The task: find the thickness of a film with (100) faces at which Sc4InN5 (C2/m) has a work function of 3.392 eV, within 0.010 eV. We use PBEsol in the unnamed code for each run. Only a fixed set of settings can be run: 4.6, 9.2, 13.8 and 18.4 Å.

Our first setting is 9.2 Å. It gives 3.522 eV. Too high. We do not yet know which way the setting should move. A second run at 13.8 Å gives 3.455 eV. Right direction, not far enough. We continue to 18.4 Å and get 3.398 eV. Good, that is within the tolerance. No more runs are needed.